We want to find the biaxial strain in the (0001) plane at which Fe (hcp) has a volume per atom of 10.379 Å³, within 0.010 Å³. To find it, we use calculations with optB88-vdW, carried out in SIESTA 5.4.2. Calculations are available only at the following settings: 0, +0.5, +1 and +1.5 %.

A first run at 0 % yields 10.150 Å³. The value so far is too low. Since stretching a crystal usually gives it more volume, the next setting should lie on the side this indicates, so we try +1 %. It gives 10.303 Å³. If we draw a straight line through the last two results, it meets the target near +1.50 %. We run at +1.5 %, the closest setting available, and obtain 10.381 Å³. This is within the tolerance of the target, so the search ends here.